I wanted to find the biaxial strain in the (010) plane at which the volume per atom of Ni3CuAg2Sn2 (Pm) reaches 14.544 Å³, within 0.010 Å³, using PBEsol calculations in VASP. In this setup, runs are possible only at 0, +0.5, +1 and +1.5 %.

At 0 %, the first result was 14.471 Å³.

At this point the result is too low. I know that stretching a crystal usually gives it more volume, so the next setting to try is +0.5 %. It gave 14.544 Å³. The result lies within the tolerance of the target, so no further runs are needed.